Aim: find the pressure at which AlCuAg (Imm2) has a volume per atom of 13.603 Å³, within 0.030 Å³. The runs use PBEsol in GPAW. The set-up allows 0, 1.5, 3 and 6 GPa only, so any answer has to come from one of these.

Starting at 0 GPa, the result is 14.190 Å³. Current result too high. Physically, pressure lowers the volume per atom. That points towards 1.5 GPa, which returns 14.031 Å³.

By a linear estimate the target sits at about 5.5 GPa, so the next run is at the nearest available setting, 6 GPa. Result: 13.607 Å³. That is near enough to 13.603 Å³. Search finished after three runs.